# Finding the strain along [010] under uniaxial stress that gives GaAlSb2 (Cm) a chosen minimum direct gap

Runs with HSE06@PBE in GPAW 26.7.0 are used to find the strain along [010] under uniaxial stress that brings the minimum direct gap of GaAlSb2 (Cm) to 1.00 eV, within 0.02 eV. Before these calculations, all structures had been relaxed with r2SCAN. The choice is limited to -1.5, 0, +1.5 and +3 %, since runs are possible only there.

The first run, at 0 %, gives 1.15 eV.

A second run is needed to find the direction, as the value is too high. At +1.5 % it gives 1.01 eV. This meets the target of 1.00 eV within the tolerance after two runs.